Searching films with (110) faces for a wanted ionisation energy

To find which of 11 films with (110) faces has an ionisation energy of 6.374 eV, within 0.100 eV, we run revTPSS calculations in VASP 6.6.1 on one candidate at a time. The crystal structures were relaxed beforehand with another method, PBE.

From earlier calculations we already know the band gap for each candidate:

| candidate | crystal structure | film | band gap (eV) |
|---|---|---|---|
| BaSrCl2F2(110) | Imma | 6.5 Å | 5.378 |
| MgCO3(110) | Pnma | 9.4 Å | 4.130 |
| YSc2GaN4(110) | – | 10 Å, Ga at the surface | 0.292 |
| InN(110) | zinc blende | 7.1 Å | 0.648 |
| LiNO2(110) | Imm2 | 13.9 Å | 2.330 |
| TiPtSi(110) | half-Heusler | 10.4 Å | 0.176 |
| BN(110) | zinc blende | 9.0 Å | 2.345 |
| YScInN3(110) | I4mm | 9.5 Å | 0.780 |
| YSc2InN4(110) | – | 10 Å, In at the surface | 0.404 |
| HfC(110) | zinc blende | 7.1 Å | 0.425 |
| YSc2In2N5(110) | I4mm | 7.0 Å | 0.446 |

In earlier results for films with (110) faces, the ionisation energy mostly rises with the band gap, so a larger band gap points to a higher ionisation energy. This guides our choice.

The first candidate is YSc2InN4(110), with an ionisation energy of 4.098 eV. Since the value is too low, the next candidate has a larger band gap: BN(110) with 2.345 eV, giving 6.648 eV. From the last two results, a linear estimate gives a band gap of about 2.136 eV. We take LiNO2(110), the nearest remaining crystal at 2.330 eV, and get 6.323 eV. So this is the crystal we wanted, found after three runs.